Among 13 crystals of space group I-4, one with a transverse speed of sound of 2.373 km/s (tolerance 0.080 km/s) is sought. Each candidate is calculated in turn at the PBEsol level in VASP.

Values of mean nearest-neighbour distance for each candidate, from earlier calculations, are listed below.

```json
[
  {"candidate": "ZnGaInTe4", "mean nearest-neighbour distance (Å)": 2.667},
  {"candidate": "ZnGa2Se4", "mean nearest-neighbour distance (Å)": 2.427},
  {"candidate": "BPO4", "mean nearest-neighbour distance (Å)": 1.478},
  {"candidate": "AlInAg2Te4", "mean nearest-neighbour distance (Å)": 2.686},
  {"candidate": "Al2CdTe4", "mean nearest-neighbour distance (Å)": 2.661},
  {"candidate": "MgCdPb2P4", "mean nearest-neighbour distance (Å)": 2.557},
  {"candidate": "ZrSnS4", "mean nearest-neighbour distance (Å)": 2.409},
  {"candidate": "ZnAlCdAgS4", "mean nearest-neighbour distance (Å)": 2.334},
  {"candidate": "CdCuAgSiS4", "mean nearest-neighbour distance (Å)": 2.257},
  {"candidate": "Cd5Te4Se", "mean nearest-neighbour distance (Å)": 2.729},
  {"candidate": "YTaGe2O8", "mean nearest-neighbour distance (Å)": 1.842},
  {"candidate": "In5AsP4", "mean nearest-neighbour distance (Å)": 2.554},
  {"candidate": "Sr2WMoO8", "mean nearest-neighbour distance (Å)": 1.916}
]
```

In earlier results for crystals of space group I-4, mean nearest-neighbour distance and transverse speed of sound mostly change in opposite directions. Candidates are chosen accordingly.

First run: ZrSnS4, with a transverse speed of sound of 1.314 km/s.

Below target. Next is Sr2WMoO8, with a smaller mean nearest-neighbour distance (1.916 Å). Result: 2.430 km/s.

The result matches the target, which identifies this crystal as the one sought and ends the search.